Target: an electron affinity of 3.636 eV for WTe2 (P6_3/mmc), within 0.008 eV. The setting varied is number of layers, and each run uses PBE in SIESTA. All structures were relaxed with rev-vdW-DF2 before these calculations. The available settings are limited to 1, 2, 3 and 4 layers.

A first run at 2 layers yields 3.518 eV.
This lies below the target, and one point gives no direction. A second run at 4 layers returns 3.634 eV.
That meets the target of 3.636 eV within the tolerance, and the search stops after two runs.